For Ta2CN (P3m1), runs with r2SCAN in VASP were used to locate the biaxial strain in the (0001) plane that gives a density of 12.031 g/cm³ ± 0.020 g/cm³. Calculations are available only at the following settings: -3, -2, -1 and 0 %.

The search begins at 0 %, where the result is 11.906 g/cm³. As stretching a crystal usually lowers its density, and the value obtained so far was too low, the search continued with −1 %. The result was 12.037 g/cm³. This value lies within the tolerance of the target, and the search stops after two runs. By interpolation between runs, the setting for exactly 12.031 g/cm³ is about −0.95 %.